# Choosing the pressure at which BiSbTe2Se (R3m) attains a required mean nearest-neighbour distance

We want the pressure at which BiSbTe2Se (R3m) has a mean nearest-neighbour distance of 2.98 Å, within 0.01 Å. To find it, runs are made with PBE+D3(BJ) in VASP. Calculations can be run only at the following settings: 0, 1.5, 3 and 6 GPa.

The search starts at 0 GPa. The result there is 3.02 Å.

The current value is too high. It is known that pressure usually brings the atoms closer together, so the appropriate next step is 3 GPa, for which the value is 2.98 Å.

That is close enough to the target to count, and the search ends here.